# Finding the biaxial strain in the (0001) plane that gives BN (P-6m2) the right minimum direct gap

This search looks for the biaxial strain in the (0001) plane that brings the minimum direct gap of BN (P-6m2) to 6.24 eV, to within 0.02 eV, using G0W0@PBEsol in VASP 6.6.1. The crystal structures used here had previously been brought to equilibrium with rev-vdW-DF2. Runs are available at -1, 0, +1 and +2 % and at no other settings.

At +1 %, the opening run comes out at 6.02 eV. This result is below the target, and one run alone cannot show which way the setting should move, so the next run is made at 0 %, giving 6.13 eV.

A straight line through the last two runs reaches the target at about -1.0 %. The nearest available setting is -1 %, which gives 6.24 eV. The result sits close enough to the target to count as a hit, and the search finishes after three runs.